The aim was to find the thickness of a hydrogen-capped film with (110) faces at which the electron affinity of SiC (zinc blende) reached 2.68 eV within 0.02 eV. This was determined from HSE06@PBE calculations in GPAW 26.7.0. All crystal structures had been relaxed with PBE before these calculations. The grid of settings comprised 6.2, 7.7, 9.3 and 10.8 Å only.

At 9.3 Å, the initial calculation yielded 2.71 eV.

The result exceeded the target. With only one point available, the direction of change was unknown, and a further run at 10.8 Å gave 2.90 eV.

As the last step had increased the distance to the target, the next run was made at 7.7 Å instead, with the result 2.67 eV.

The result met the target of 2.68 eV within the tolerance, so no further runs were made.